# Looking through crystals that contain yttrium for a given band gap

We look for a band gap of 3.021 eV, to within 0.200 eV, among 11 crystals that contain yttrium, calculating the candidates one by one with WC in FLEUR. The crystal structures had been relaxed with PBEsol before these calculations. Each candidate comes with a known mean atomic mass, as listed below.

| candidate | mean atomic mass (u) |
|---|---|
| YSc2In2N5 (Imm2) | 48 |
| YScF6 (Fm-3m) | 31 |
| LaYAl2O6 (P4/mmm) | 38 |
| KYO2 (R-3m) | 40 |
| Y3InC (Pm-3m) | 79 |
| YMg (P-6m2) | 57 |
| YAlGaN3 (P3m1) | 38 |
| YSe (rock salt) | 84 |
| YSc3In2N6 (C2/m) | 45 |
| GdYPt2Bi2 (R3m) | 176 |
| YGa2InN4 (R3m) | 50 |

Previous results for crystals that contain yttrium point to a simple trend, in which those with a higher mean atomic mass mostly have a smaller band gap. The choice of candidates follows this trend.

Starting with YGa2InN4, we get 0.922 eV. The value is too low. LaYAl2O6 has a lower mean atomic mass, namely 38 u, so it comes next, giving 3.116 eV. The value agrees with the target within the tolerance, and the search is complete after two runs.